Locating the biaxial strain in its plane at which PdTe2 (single layer) attains a given film height

For PdTe2 (single layer), the question is which biaxial strain in its plane brings the film height to 1.82 Å, within 0.01 Å. This is answered by calculations with r2SCAN in VASP 6.6.1. Runs are limited to -2, -1, 0, +1 and +2 %, and no intermediate settings are available.

A first calculation is made at 0 % and gives 1.70 Å. This is too low, and a single run does not show which way to go, so a second run is made at -2 %. It gives 1.82 Å. With 1.82 Å at -2 %, the target is reached, and the search stops after two runs.